## Target band gap of VGaS4 (Cmcm): determination of the biaxial strain in the (001) plane

Target: a band gap of 0.38 eV for VGaS4 (Cmcm), within 0.01 eV, set by biaxial strain in the (001) plane. Runs use PBE in GPAW 26.7.0. Structures had been relaxed with PBEsol before these calculations. Runs can be performed at -1.6, -0.8, 0, +0.8 and +1.6 % and at no other setting.

A first run at −1.6 % yields 0.31 eV. The first run used an extreme setting and gave a value that is too low, which leaves settings on one side only. The next is 0 %, giving 0.44 eV. A straight line through the last two runs reaches the target at about −0.74 %. The nearest available setting, −0.8 %, gives 0.38 eV. This meets the target within the tolerance, and no further runs are needed.